Using PBEsol in GPAW, I searched for the strain along [001] under uniaxial stress that gives HfSi2SnO8 (I-4m2) a band gap of 2.98 eV, within 0.01 eV. My calculations cover -1.5, -1, -0.5 and 0 % and nothing else.

My first run is at 0 % and yields 2.89 eV. The first run uses the setting at one end of the range and gives a value that is too low. Only settings on one side remain, so −1 % comes next. It gives 2.95 eV. A linear estimate gives about −1.50 %. The nearest setting to that is −1.5 %, where the result is 2.98 eV. This is within the tolerance, so I stopped after three runs.